The question here concerns CeO2 (fluorite): what biaxial strain in the (001) plane brings its strain normal to the plane to 1.3 %, give or take 0.1 %? Calculations with PBEsol, carried out in VASP, provide the answer. The settings available for the runs are limited to -2, -1, +1 and +2 %.

A first calculation at -1 % returns 0.6 %.

The result up to this point is too low. It is known that a crystal that is stretched in a plane usually gets thinner across it, so the setting has to be shifted accordingly, and with -2 % the calculation gives 1.3 %. With this result inside the tolerance, the search stops, having taken two runs in total.